### Reaching a target density for ZrC (rock salt) by adjusting the biaxial strain in the (110) plane

We want the density of ZrC (rock salt) to equal 6.39 g/cm³, within 0.01 g/cm³. The setting we vary is the biaxial strain in the (110) plane. Each run is an r2SCAN calculation in VASP 6.6.1. Only the following settings can be chosen for a run: 0, +0.8, +1.6 and +2.4 %.

We begin at +0.8 %. The first run gives 6.47 g/cm³. The current value is too high. Here the physics helps, since stretching a crystal usually lowers its density. The next setting is therefore +1.6 %. It gives 6.39 g/cm³. This is within the tolerance. So the search stops here.